Choice of the strain along [001] under uniaxial stress for a prescribed transverse strain of Mg4Si2GeSnN8 (P1)

The target is a transverse strain of −0.4 % ± 0.1 % for Mg4Si2GeSnN8 (P1). The strain along [001] under uniaxial stress is varied and each setting is evaluated with PBEsol in the unnamed plane-wave code. Calculations are available only at the following settings: -2, -1, +1 and +2 %.

The first setting, −2 %, yields 0.6 %.

The current value is too high. Since a crystal that is stretched in one direction usually shrinks across it, the next run uses +1 % and gives −0.3 %. This meets the target of −0.4 % within tolerance, and the search stops.